## Ta2O5 (Cmmm): band gap controlled by shear strain between [100] and [010]

The band gap of Ta2O5 (Cmmm) is to be brought to 3.79 eV, within 0.01 eV, by varying the shear strain between [100] and [010]. Each run is an HSE06 calculation in the unnamed code. The geometries come from a prior relaxation with PBEsol. Runs are possible only at the following settings: 0, +1.8, +3.6 and +5.4 %.

A first run at +3.6 % yields 3.72 eV. The result falls short of the target. A second run, at 0 %, shows the direction and gives 3.64 eV.

A straight line through the last two runs reaches the target at about +6.7 %. The nearest available setting is +5.4 %, which gives 3.79 eV. This lies within the tolerance of the target, so no further run is needed. Total: three runs.